Here's the question: at which biaxial strain in its plane does the mean nearest-neighbour distance of GeSnSe2S2 (single layer) reach 2.516 Å, to within 0.003 Å? We answer it with PBE+D3(BJ) calculations in VASP 6.6.1. Here the choice is fixed in advance: a run is possible at -2.4, -1.2, 0, +1.2 and +2.4 % and at no other setting.

Our first run is at +1.2 %, and it returns 2.541 Å. So far the result is too high. We know that stretching a crystal usually moves its atoms apart. That points us to 0 %, which comes out at 2.528 Å. If the change were linear, the target would be at about -1.1 %. Nearest to that is -1.2 %, and the run there gives 2.516 Å. Close enough to 2.516 Å, and the search ends after three runs.